Candidates come from a set of 11 crystals of space group Aem2, and PBE calculations in VASP 6.6.1 give the band gap of each in turn until one reaches 2.766 eV, within 0.100 eV. From earlier calculations, the volume per atom of every candidate is already known:

```
candidate     volume per atom (Å³)
In2CdSe4                      30.4
In2CuAgSe4                    27.3
MgZnCd2Te4                    34.0
Al2GaBN4                       9.6
ScAlGaBN4                     10.2
Li3PSeS3                      20.7
ZnAl2Se4                      24.9
GaInCu2Se4                    24.2
GaInAg2Te4                    33.5
Mg2ZnHgTe3Se                  31.9
BaTiSnPbO6                    15.2
```

Earlier results for crystals of space group Aem2 show that those with a larger volume per atom mostly have a smaller band gap. This guides the choice of the next candidate. The first candidate is Mg2ZnHgTe3Se, with a band gap of 0.851 eV. Too low, so we turn to BaTiSnPbO6, whose volume per atom of 15.2 Å³ is smaller. It gives 2.781 eV. This crystal is the one the search looks for, so the search ends here.